Matching the minimum direct gap of Ge (diamond) to a target by changing the thickness of a hydrogen-capped film with (110) faces

Calculations with PBEsol in GPAW are used to find at which thickness of a hydrogen-capped film with (110) faces the minimum direct gap of Ge (diamond) comes to 1.148 eV, within 0.070 eV. Runs are possible only at 4, 8, 12.1 and 16.1 Å.

First run: 12.1 Å, giving 0.918 eV. Too low. A second run at 16.1 Å is needed to see the trend. It gives 0.726 eV.

The step increased the distance to the target. A run at 4 Å, in the other direction, gives 2.059 eV. Next is 8 Å, which lies between 4 Å and 12.1 Å, where the target is bracketed. It gives 1.163 eV. That is close enough to 1.148 eV. No further runs are needed.